We want the strain along [001] under uniaxial stress at which PdIr2 (I4/mmm) has a Fermi velocity of 3.870 ×10⁵ m/s, with a tolerance of 0.020 ×10⁵ m/s. Each run is a PBE calculation in FLEUR. Only the following settings can be used in a run: -4.5, -3, -1.5 and 0 %.

The first setting tried is -1.5 %, which gives 3.987 ×10⁵ m/s.

The result is too high, and one point does not give a direction. A second run at -3 % gives 4.125 ×10⁵ m/s.

A linear estimate from the last two runs puts the target near -0.2 %. We use the closest available setting, 0 %. It gives 3.858 ×10⁵ m/s.

No further runs are needed, because this value is within the tolerance. In total, the search took three runs.